## Share of Ni replaced by Pd as a route to a target maximum atomic spin moment in Ni (fcc)

Which share of Ni replaced by Pd gives Ni (fcc) a maximum atomic spin moment of 0.799 μB, within 0.002 μB, is determined here by calculations with PBEsol in FLEUR. Runs could be performed at 0, 25, 50 and 75 % and at no other settings.

To begin with, a run at 25 % gives 0.740 μB.
The value falls short of the target, and with only one run the direction is unknown. A second run at 0 % gives 0.667 μB.
On a straight line through the two latest results, the target falls at about 45 %, and the run at 50 %, the nearest available setting, gives 0.794 μB.
Although the last step moved in the right direction, it fell short, and a run further on at 75 % gives 0.800 μB.
Since this is within the tolerance of the target value, the search was complete after four runs.